Tuning the Fermi velocity of Rh (fcc) through the pressure

To find the pressure at which Rh (fcc) attains a Fermi velocity of 6.30 ×10⁵ m/s, within 0.01 ×10⁵ m/s, we performed a series of PBEsol calculations with ABINIT. Since runs are possible only at 0, 2.5, 5, 7.5 and 10 GPa, the answer is restricted to these values.

The first calculation, at 0 GPa, gives 6.22 ×10⁵ m/s.

The opening run used an extreme setting and fell short of the target. This left settings on only one side to test, so 2.5 GPa was tried next and yielded 6.30 ×10⁵ m/s.

This value lies within the tolerance, so the search was complete after two runs.